I want to know at which share of Te replaced by S the bulk modulus of ZnHgTeSe (P3m1) reaches 42.3 GPa, within 0.4 GPa. I answer this with PBE calculations in the unnamed plane-wave code. The available runs cover 0, 33.3, 66.7 and 100 % and nothing in between.

My first calculation is at 100 %. It gives 50.6 GPa. My first run used a setting at one end of the available range, and the value came out too high. That left only the settings on one side. I ran 33.3 % next, and it gave 44.9 GPa. A linear estimate gives about 3 %. The nearest available setting is 0 %, and there the value is 42.4 GPa. That meets the target: at 0 % the value is 42.4 GPa, reached after three runs.